The biaxial strain in the (001) plane at which Bi3SbTe6 (Pm) reaches a target mean nearest-neighbour distance

Using SevenNet-0+D3(BJ) in SevenNet 0.13.0, we determine the biaxial strain in the (001) plane at which Bi3SbTe6 (Pm) attains a mean nearest-neighbour distance of 3.060 Å, to within 0.002 Å. We compute this quantity only at -1.5, 0, +1.5 and +3 %.

The first run, at +3 %, gives 3.086 Å. The value so far is too high. Since stretching a crystal usually moves its atoms apart, the next run uses +1.5 %, which gives 3.076 Å. A straight line through the last two runs reaches the target at about -0.9 %. The nearest available setting, -1.5 %, gives 3.053 Å. The straight line through the two most recent points crosses the target at roughly -0.6 %. Running at 0 %, as close as the settings allow, gives 3.065 Å. The search ends without a match. Setting 0 % gives the closest result, 3.065 Å, while the target of 3.060 Å falls between the values for -1.5 % and 0 %. Interpolating linearly, we estimate that the target corresponds to about -0.6 %.